**Tuning the band gap of SiC (P6_3mc) by changing the biaxial strain in the (0001) plane**

We searched for the biaxial strain in the (0001) plane at which SiC (P6_3mc) had a band gap of 2.00 eV, allowing a deviation of 0.02 eV. All runs used PBEsol in VASP. We restricted ourselves to -2.4, -1.6, -0.8 and 0 %, because no calculations could be carried out at any other setting.

We began with a run at 0 %, which gave 2.11 eV. We had started at one end of the range, and the result there was already too high. Because no setting lay further out on that side, the search could only continue in the other direction. The next run used −0.8 % and returned 2.05 eV. A linear estimate from the last two runs put the target near −1.47 %. We used −1.6 %, the closest setting we could take, and obtained 1.97 eV. The search ended without a setting that worked. The target of 2.00 eV lay between the results for −1.6 % and −0.8 %, which were neighbours among the available settings, but neither result was within the tolerance. The closer one was −1.6 %, with 1.97 eV. A straight line between the two results reached the target at about −1.30 %.